The task is to find, among 12 films with (010) faces that contain phosphorus, a crystal whose work function is 4.524 eV. A deviation of 0.030 eV is allowed. The calculations use PBEsol in the unnamed plane-wave code, one crystal after another.

Each candidate's mean nearest-neighbour distance is known from earlier calculations and is shown in the table.

| candidate | crystal structure | film | mean nearest-neighbour distance (Å) |
|---|---|---|---|
| ScMnNi2P2(010) | Pmc2_1 | 13.7 Å | 2.3170 |
| Ta2As3P(010) | Cm | 8.3 Å | 2.5208 |
| WP2(010) | Cmc2_1 | 11.1 Å | 2.2739 |
| TaNbP2(010) | Pc | 4.7 Å | 2.4828 |
| AuPd2P(010) | – | 7 Å, Au at the surface | 2.3174 |
| AlBP2(010) | Cm | 5.0 Å | 2.0323 |
| Nb2As3P(010) | Cm | 8.3 Å | 2.5219 |
| NiAsP(010) | Pca2_1 | 16.7 Å | 2.2464 |
| RuPSe(010) | P2_1/c | 11.8 Å | 2.3287 |
| Nb4As3P(010) | Cm | 5.1 Å | 2.4908 |
| Nb10Si6As9P5(010) | – | 8 Å, Si at the surface | 2.5020 |
| MnCoP(010) | Pnma | 6.8 Å | 2.2182 |

To choose, we look at earlier results for films with (010) faces that contain phosphorus. There, a smaller work function mostly goes with a larger mean nearest-neighbour distance.

1. For NiAsP(010), the first candidate, we get 4.739 eV.
2. This is too high. So we pick a crystal with a larger mean nearest-neighbour distance: AuPd2P(010), with 2.3174 Å. It gives 5.106 eV.
3. For AuPd2P(010) the value moved the wrong way. The rule of thumb fails here. The mean nearest-neighbour distance alone does not decide the result. We continue. We are too high. A crystal with a larger mean nearest-neighbour distance should help. Nb10Si6As9P5(010) has 2.5020 Å and gives 4.283 eV.
4. The last two results define a straight line. On it, the target falls at a mean nearest-neighbour distance of about 2.4479 Å. TaNbP2(010) comes closest, with 2.4828 Å, and gives 4.662 eV.
5. The value is above the target. The next candidate should have a larger mean nearest-neighbour distance. We take Nb4As3P(010), whose mean nearest-neighbour distance is 2.4908 Å. The result is 4.510 eV.

The search ends here, since this crystal is the one we looked for.